The task is to find the thickness of a film with (100) faces at which Ca2PtO4 (Pbam) has an ionisation energy of 4.404 eV. A result within 0.004 eV counts. We use r2SCAN+rVV10 in the unnamed plane-wave code. The answer must come from the settings we can actually run. Those are 5.7, 8.6, 11.4 and 14.3 Å, and only those.

We start at 8.6 Å. The result is 4.354 eV.

The result lies below the target. One run gives no direction, so we test 11.4 Å. That gives 4.406 eV.

That meets the tolerance. No further runs are needed.